# Search over biaxial strain in the (001) plane for a target mean nearest-neighbour distance of BaTa2PbO6 (P4/mmm)

Calculations with r2SCAN in VASP 6.6.1 were used to find the biaxial strain in the (001) plane giving BaTa2PbO6 (P4/mmm) a mean nearest-neighbour distance of 2.2154 Å, within 0.0020 Å. No runs were possible between or beyond the listed settings, which were -2, -1, 0, +1 and +2 %.

At 0 %, the first run gave 2.2063 Å. Because stretching a crystal usually moves its atoms apart and the value so far was too low, the setting +1 % was tried next. It gave 2.2110 Å.

A linear estimate from the last two runs put the target at about +1.9 %. The run was made at +2 %, the nearest available, and gave 2.2155 Å. The result fell within the tolerance, and no further runs were needed.